This search looks for the biaxial strain in the (0001) plane that gives AlGa2As3 (P3m1) a minimum direct gap of 1.08 eV, within 0.03 eV. All runs use HSE06 in VASP 6.6.1. Structures come from an earlier relaxation with PBEsol. The available settings are 0, +0.8, +1.6 and +2.4 %. No others can be run.

The search starts at 0 %, which gives 1.61 eV. An extreme setting was used for the first run. The value it gave was too high. The search can only move one way from there. +1.6 % came next. It gave 1.26 eV.

Drawing a straight line through the two latest runs points to about +2.42 %. So the next run is at +2.4 %, which gives 1.09 eV. This is within the tolerance. The search ends here.